The task is to identify, among 11 crystals that contain sulfur, a crystal whose effective electron mass equals 0.25 mₑ within 0.01 mₑ. Calculations are performed with LDA in FLEUR for one candidate at a time. Before these calculations, the crystal structures had been relaxed with rev-vdW-DF2.

The table below gives, for each candidate, the band gap obtained in earlier calculations.

```
candidate	structure	band gap (eV)
HgSnS2	R3m	0.298
PtSnS4	P3m1	0.593
GeBiSb3S7	P3m1	0.302
GeSnSeS	Pmc2_1	0.426
GeBi3SbS7	P3m1	0.447
Ge3SnTeSeS2	Pm	0.315
HfSn2SeS5	P3m1	0.500
MoS2	P6_3/mmc	0.795
HfPtS4	P2/m	0.589
ZrSn2S6	P-3m1	0.811
Ge2SeS	Pmn2_1	0.725
```

Among crystals that contain sulfur, a larger band gap has in earlier results mostly gone together with a larger effective electron mass. The search uses this to decide which candidate to try.

We begin with PtSnS4, and the calculation gives 0.53 mₑ. Because the last result is too high, we move to GeBiSb3S7, whose band gap of 0.302 eV is smaller. The calculation yields 0.20 mₑ. From the last two results on a straight line, the target lies at about 0.346 eV in band gap. The run on Ge3SnTeSeS2 (0.315 eV) gives 0.35 mₑ. With the target set at 0.25 mₑ, the computed values and the rule behind the search indicate that the crystal sought should have a band gap somewhere between 0.302 eV and 0.315 eV. None of the untried candidates lies in that range, so the search ends after three runs. The result that came nearest was 0.20 mₑ, obtained for GeBiSb3S7.